Searching among crystals of four elements for a wanted elastic constant C33

Among 10 crystals of four elements, one with an elastic constant C33 of 229.90 GPa is wanted. Results within 10.00 GPa count as a match. The elastic constant C33 comes from MACE-MPA-0+D3(BJ) calculations in MACE 0.3.16, done for one candidate after another.

Earlier calculations give the formation energy for every candidate. We collect them in the following table.

| candidate | structure | formation energy (eV/atom) |
|---|---|---|
| NbAu3Te3Se | R3m | -0.194 |
| AlGaAu2O4 | R-3m | -1.676 |
| Cs2Zn3TeN2 | P6/mmm | -0.127 |
| GaInSeS | P-6m2 | -0.565 |
| CaCu2GeTe4 | I-4 | -0.266 |
| Mg6TeSeO12 | R-3 | -2.281 |
| LuBiS2O | P4/nmm | -1.876 |
| Li4GaIn3Se8 | R3m | -0.827 |
| Zr2HfSiO8 | I-4 | -3.475 |
| InSbTe2Se | R3m | -0.277 |

The choice of candidate follows earlier results. For crystals of four elements, the elastic constant C33 mostly falls as the formation energy rises. The search begins with Zr2HfSiO8. Its elastic constant C33 is 320.10 GPa. Since the value is too high, the search moves to a higher formation energy. The next candidate is LuBiS2O, with -1.876 eV/atom. It gives 79.17 GPa. Since the value is too low, the search moves to a lower formation energy. The next candidate is Mg6TeSeO12, with -2.281 eV/atom. It gives 224.01 GPa. The result lies within the tolerance. This crystal is the answer, found after three runs.